A density of 11.74 g/cm³, within 0.03 g/cm³, was sought for HfMoN2 (P-6m2) by varying the biaxial strain in the (0001) plane. All runs were performed with PBEsol in the unnamed code. Calculations can be performed only at the following settings: -2, -1, 0, +1 and +2 %.

The first run, at 0 %, gave 11.88 g/cm³. The result up to this point was too high. This, together with the fact that stretching a crystal usually lowers its density, led to +2 % being calculated next, and 11.61 g/cm³ was obtained.

By a linear estimate, the target is reached at about +1.0 %. The run at the nearest setting, +1 %, yielded 11.75 g/cm³. As this falls within the tolerance, no further settings were examined.